**Finding a target ionisation energy among films that contain sulfur**

I tried to identify which of 9 films that contain sulfur has an ionisation energy matching 6.04 eV within 0.04 eV. For this I ran PBEsol+D3(BJ) calculations in SIESTA, one candidate at a time. All structures were taken from an earlier relaxation with PBE.

From earlier calculations, I already knew the band gap of each candidate. These values are listed here:

| candidate | crystal structure | film | band gap (eV) |
|---|---|---|---|
| In2SeS2(100) | C2 | 4.9 Å | 0.73 |
| Zn3Se2S(11-20) | P3m1 | 8.0 Å | 2.24 |
| Zn5TeSeS3(100) | Imm2 | 8.0 Å | 1.65 |
| Zn3HgS4(010) | Cm | 3.9 Å | 2.94 |
| ZnS(11-20) | R3m | 7.7 Å | 2.85 |
| LaSO(110) | Cmce | 8.1 Å | 1.95 |
| BaAg2SnS4(001) | I222 | 8.3 Å | 1.38 |
| Mg2SeS(11-20) | R3m | 10.3 Å | 2.82 |
| MgZn3Se2S2(11-20) | P3m1 | 4.0 Å | 3.23 |

For films that contain sulfur, earlier results suggest that the ionisation energy is mostly higher when the band gap is larger. I used this rule to pick candidates.

For Zn5TeSeS3(100), the first candidate, I got an ionisation energy of 5.13 eV. This was too low, so I chose a crystal with a larger band gap next: Zn3Se2S(11-20), whose band gap is 2.24 eV. It gave 5.98 eV. The value was too low. I therefore picked Mg2SeS(11-20), with a larger band gap of 2.82 eV, and got 6.07 eV. This crystal is the one I was looking for, so the search ended there.